### Picking a crystal with a set electron affinity from films that contain arsenic

Here the task is to pick, out of 12 films that contain arsenic, one whose electron affinity is 4.191 eV, within 0.040 eV. Each candidate is run separately with PBEsol in GPAW with local orbitals.

The table below lists the band gap of each candidate, as known from earlier calculations.

```
candidate	crystal structure	film	band gap (eV)
AlBSbAs(11-20)	R3m	3.8 Å	1.302
AlIn2SbAs2(11-20)	P3m1	8.7 Å	1.015
ZnSiSbAs(11-20)	–	8 Å, As at the surface	0.317
Zn2AsI(11-20)	P3m1	8.3 Å	1.577
Ga2InAs3(11-20)	P3m1	6.2 Å	0.291
Al2B3AsN6(11-20)	–	8 Å, As at the surface	2.490
Zn2Si2BiSb2As(11-20)	–	8 Å, Bi at the surface	0.158
AlInSbAs(11-20)	P3m1	13.0 Å	0.809
Ga3InSbAs3(010)	Cm	8.3 Å	0.962
In2SbAs(11-20)	R3m	4.5 Å	1.335
AlGa2SbAs2(010)	Imm2	10.3 Å	0.507
In3Sb2As(010)	Imm2	13.5 Å	0.375
```

Earlier results for films that contain arsenic show that those with a larger band gap mostly have a smaller electron affinity, which helps guide the choice.

Starting with Zn2AsI(11-20), the result is 3.601 eV. With the last result too low, AlGa2SbAs2(010) follows (band gap 0.507 eV, which is smaller), and it gives 4.174 eV. It falls within the tolerance, so the crystal has been found.